# Finding the biaxial strain in the (001) plane that gives LiH (rock salt) the electronic permittivity I want

To find the biaxial strain in the (001) plane at which LiH (rock salt) has an electronic permittivity of 4.623 (within 0.008), I ran a series of PBEsol calculations with Quantum ESPRESSO 7.5. Keep in mind that the available settings are limited to -2, -1, 0, +1 and +2 %.

At 0 %, the first result is 4.696.

The value is above the target. With only one run there is no way to know which direction helps, so a second calculation at -1 % follows and yields 4.734.

From a straight line through the last two runs, the target should be met at around +1.9 %. The closest setting is +2 %, and it gives 4.623.

The result is within the tolerance, which ends the search after three runs.

The table below lists every run from the steps above, in the order they were carried out.

```json
[
  {"strain (%)": 0, "electronic relative permittivity": 4.696},
  {"strain (%)": -1, "electronic relative permittivity": 4.734},
  {"strain (%)": 2, "electronic relative permittivity": 4.623}
]
```